Let me now determine at which biaxial strain in the (001) plane the density of YScAlN3 (Imm2) equals 4.82 g/cm³ to within 0.01 g/cm³. I calculate it with PBEsol, running VASP. I can only run the calculation at 0, +1.2, +2.4 and +3.6 %, so I will restrict the search to these settings.

To start, I take 0 % and get 4.91 g/cm³. The current result is too high. I use the fact that stretching a crystal usually lowers its density, so +2.4 % is the natural next step. It gives 4.73 g/cm³. If the value changed linearly, the target would be reached at about +1.2 %. The closest available setting is +1.2 %. It gives 4.82 g/cm³. That meets the target 4.82 g/cm³ within the tolerance, and I stop.